**Screening crystals of space group I4mm for a given volume per atom**

The aim of this search is a volume per atom of 17.37 Å³ within 0.30 Å³ among 11 crystals of space group I4mm. The volume per atom of each candidate was calculated individually with PBE in VASP.

The following table lists the mean atomic mass of each candidate, which was known before the search.

| candidate | mean atomic mass (u) |
|---|---|
| YTlPdO4 | 66.24 |
| TiAlRu | 58.64 |
| LaAl3Pd | 65.26 |
| SrLaInO4 | 57.91 |
| Ca3BiPO7 | 39.35 |
| SnAs | 96.82 |
| InBiSO2 | 77.57 |
| BaTi4Pb3O12 | 57.12 |
| BaLaInO4 | 65.01 |
| TmAlIn3Ni | 99.84 |
| CaLaInO4 | 51.11 |

For crystals of space group I4mm, earlier calculations show that the volume per atom mostly rises with the mean atomic mass: a higher mean atomic mass usually comes with a larger volume per atom. This guided my choice. Starting with TiAlRu, I obtain 14.88 Å³. Since the result falls short of the target, the next candidate has a higher mean atomic mass. I took YTlPdO4 (66.24 u) and obtained 13.47 Å³. Contrary to expectation, YTlPdO4 ends up further from the target, a reminder that the mean atomic mass is not all that counts. I continued from this point. To raise the result, I turned to InBiSO2, which has a higher mean atomic mass of 77.57 u. Its result is 17.24 Å³. This crystal is therefore the one I was looking for.